Target: a phonon-limited resistivity at 300 K of 3.96 μΩ cm, within 0.60 μΩ cm, among 12 crystals of two elements. Candidates are calculated sequentially with r2SCAN in the unnamed code. Each candidate's Fermi velocity has already been calculated. The values are summarised in the table below.

| candidate | mean Fermi velocity (×10⁵ m/s) |
|---|---|
| PtIr3 (P-6m2) | 4.3 |
| Pt3Ru (P4/mmm) | 3.8 |
| CuPt3 (Cmmm) | 5.3 |
| V3W (P4/mmm) | 4.0 |
| NbW2 (I4/mmm) | 8.4 |
| HfAl3 (Cu3Au type) | 8.5 |
| MoC (WC type) | 5.8 |
| InAg3 (P-3m1) | 11.3 |
| TiAl (NiAs type) | 3.2 |
| CuPt (P4/mmm) | 4.0 |
| ZnPt (WC type) | 8.0 |
| AlRu (WC type) | 7.1 |

Earlier results for crystals of two elements show that those with a higher Fermi velocity mostly have a lower phonon-limited resistivity at 300 K, and this guides the choice of the next candidate.

The calculation for MoC, the first candidate, yields a phonon-limited resistivity at 300 K of 8.48 μΩ cm. As the value exceeds the target, a crystal with a higher Fermi velocity is chosen next. This is AlRu, at 7.1 ×10⁵ m/s, and the result is 3.90 μΩ cm. This is the crystal the search was looking for, so it ends here.